Choosing the biaxial strain in its plane for a target band gap in PtSn2Se5S (single layer)

Our goal here: a band gap of 2.43 eV for PtSn2Se5S (single layer), within 0.01 eV, by choosing the right biaxial strain in its plane. All runs are done with PBE0@PBE in GPAW 26.7.0. We did not relax the structures with the same method. They had already been relaxed with PBEsol. Runs can only be done at the following settings: 0, +1.5, +3 and +4.5 %.

We start at 0 % and get 2.37 eV.

The first run used the setting at one end of the range, and its result was too low. That leaves only the settings on one side, so the next run uses +1.5 %, which gives 2.43 eV. That falls within the tolerance, so the search is finished.